Among crystals of the Cu3Au type, one crystal with the wanted lattice parameter a

The task is to find, among 9 crystals of the Cu3Au type, one whose lattice parameter a equals 3.37 Å to within 0.07 Å. Candidates are calculated one after another with PBE, using VASP.

For each candidate, the mean atomic mass is available in advance, as shown here.

```
candidate  mean atomic mass (u)
SrRu3                     97.71
B3P                       15.85
Mn3H                      41.46
RbBi3                    178.10
CsGe3                     87.70
CoRu3                     90.54
BeBi3                    158.99
Ta3I                     167.44
Cs3Al                    106.43
```

Among crystals of the Cu3Au type, previous calculations indicate that a higher mean atomic mass usually goes with a larger lattice parameter a. This trend informs which candidate to examine next.

1. The search starts with CoRu3, which gives 3.73 Å.
2. Too high, then. Moving to a lower mean atomic mass leads to Mn3H (41.46 u), for which the calculation returns 3.37 Å.

With this value close to 3.37 Å, the search has found its crystal after two runs.